At which share of V replaced by Ta does the density of states near the Fermi level of V (bcc) reach 1.39 states/eV per atom, within 0.02 states/eV per atom? You answer this with PBEsol calculations in VASP. You can run the calculation only at 0, 25, 50, 75 and 100 %.

The search begins at 50 %, which gives 1.52 states/eV per atom. The value is above the target. A single run gives no direction, so you try 0 % next and get 1.57 states/eV per atom. The direction was wrong. A run at 75 %, on the opposite side, gives 1.40 states/eV per atom. This lies within the tolerance, so the search stops.